A worked example: the lattice parameter a of BiSbTe2Se (R3m) as a function of the pressure

Suppose we need the lattice parameter a of BiSbTe2Se (R3m) to be 4.2100 Å, to within 0.0070 Å. At which pressure does that happen? Calculations with PET-MAD-S 1.6+D3(BJ) in UPET can tell us. Before you choose, check which settings are available. The calculations exist only for 0, 1.5, 3 and 6 GPa.

Our first try is at 0 GPa, and it gives 4.2512 Å. So far the value is too high. Since pressure usually shortens the lattice parameters, the next setting should lie on the side this points to, so we try 1.5 GPa. It gives 4.2070 Å. Since this lies within the tolerance, no further runs are needed.